Which of the crystals that contain oxygen came closest to the wanted mean nearest-neighbour distance

In this example we had 15 crystals that contain oxygen and wanted to find one with a mean nearest-neighbour distance of 2.76 Å, within 0.03 Å. We calculated the mean nearest-neighbour distance with SevenNet-l3i5 in SevenNet 0.13.0, one candidate at a time. The mean atomic mass of each candidate was known beforehand and is listed below.

```
candidate,structure,mean atomic mass (u)
K6SO5,P31m,29
Bi2SCl2O,P-4m2,89
TiAl2PbO6,I-42m,41
BaHf2SnO6,Pmm2,71
Sr2ZrTiO6,P4mm,41
MgHf2ZnO6,R3,54
PbSO3,Pnma,57
BaSO3,Pnma,43
Cd2SeO,R-3m,80
Sr2LiAuO4,P4/mmm,55
BaSrHf2O6,Cmmm,68
SrHf2PbO6,P4/mmm,75
In2O3,P-4m2,56
GeO2,P3_221,35
GaInO3,Cm,47
```

Our choice was guided by earlier results for crystals that contain oxygen. In those, a higher mean atomic mass had mostly come with a larger mean nearest-neighbour distance. We started with In2O3. Its mean nearest-neighbour distance was 2.22 Å. We were below the target. Following the rule of thumb, we tried Bi2SCl2O, whose mean atomic mass of 89 u is higher. The result was 2.78 Å. Since this matched the target of 2.76 Å closely enough, we had found the crystal we wanted.